### SnSiO4 (Cmmm): determination of the biaxial strain in the (001) plane required for a specified minimum direct gap

This memo sets out a search for the biaxial strain in the (001) plane giving SnSiO4 (Cmmm) a minimum direct gap of 4.388 eV within 0.030 eV, using HSE06@PBE calculations in GPAW 26.7.0. All structures were first relaxed at the PBEsol level. The settings that can be calculated are -2, -1, 0, +1 and +2 %. Values in between cannot be run.

We began at 0 %, which gives 4.035 eV. Too low, and the direction is not yet known, so a second point was taken at −2 %, giving 4.404 eV. The value falls within tolerance, which concludes the search after two runs. Interpolation between the runs suggests that 4.388 eV exactly corresponds to about −1.91 %.